## Y2GaInS6 (P-6m2): pressure required for a target minimum direct gap

The task is to find the pressure that brings the minimum direct gap of Y2GaInS6 (P-6m2) to 0.45 eV, within 0.01 eV, with LDA calculations in VASP 6.6.1. Runs could be performed at 0, 1.5, 3, 4.5 and 6 GPa and at no other settings.

The first run, at 0 GPa, gives 0.40 eV.

The value from the first run, made at an extreme setting, lies below the target. With the search thus confined to one side, 1.5 GPa follows and gives 0.45 eV.

The result meets the target of 0.45 eV within the tolerance, so the search stops here.